Suppose we need a band gap of 2.82 eV, within 0.10 eV, and have 12 crystals that contain magnesium to choose from. Using LDA in ABINIT, we calculate the band gap of one candidate after another. From earlier calculations we already know the formation energy for each candidate:

```
candidate     structure  formation energy (eV/atom)
CaMgSi2O6          C2/c                       -3.33
MgZnSe2            P3m1                       -0.93
LiMgBi     half-Heusler                       -0.33
MgCdGe2O6            R3                       -2.12
MgVPO6               Cm                       -2.66
Mg3ZnO4            P3m1                       -2.60
MgBeSe2            P3m1                       -0.93
MgAgP      half-Heusler                       -0.21
Na5Mg             P-62m                        0.05
MgAgSb     half-Heusler                       -0.27
Mg3ZnS4            P3m1                       -1.35
Mg3PbB            Pm-3m                        0.17
```

For crystals that contain magnesium, earlier results suggest that the band gap is mostly smaller when the formation energy is higher. We let this guide the search. Starting with MgBeSe2, we get a band gap of 2.62 eV. Since the value is too low, the next candidate has a lower formation energy: Mg3ZnS4 with -1.35 eV/atom, giving 2.64 eV. That is too low, so the next crystal should have a lower formation energy: MgCdGe2O6, with -2.12 eV/atom. It gives 2.76 eV. That matches 2.82 eV closely enough, and we have found our crystal.